Which of the crystals that contain aluminium has the longitudinal speed of sound we want

Which of these 12 crystals that contain aluminium has a longitudinal speed of sound of 4.8 km/s, within 0.1 km/s? We find out by calculating longitudinal speed of sound for one candidate after another with PBEsol in the unnamed plane-wave code. From earlier calculations we already know the mean nearest-neighbour distance for every candidate. The table lists them.

\begin{tabular}{lrr}
\hline
candidate & structure & mean nearest-neighbour distance (Å) \\
\hline
Ta2AlCu & P4/mmm & 2.746 \\
NbAl3Ni2 & P4/mmm & 2.531 \\
Al3GaCd4As4S4 & R3m & 2.397 \\
Al4GaAsP4 & R3m & 2.373 \\
AlWC2 & P-6m2 & 2.022 \\
TiAlCu & half-Heusler & 2.489 \\
NbAl5 & R-3c & 2.737 \\
TaAlRhRu & P4mm & 2.608 \\
AlGa3O6 & R3 & 1.907 \\
TiNb2AlC2 & P6\_3/mmc & 2.267 \\
AlCoCu & I4mm & 2.429 \\
Al5InP6 & Pmm2 & 2.378 \\
\hline
\end{tabular}

Looking at earlier results for crystals that contain aluminium, we see that a larger mean nearest-neighbour distance usually comes with a lower longitudinal speed of sound. That tells us where to look. Starting with TaAlRhRu, the result is 5.5 km/s. Too high. Next is Ta2AlCu, whose mean nearest-neighbour distance is larger at 2.746 Å, and it gives 4.7 km/s. That matches the target of 4.8 km/s within the tolerance, so this crystal is the one we wanted.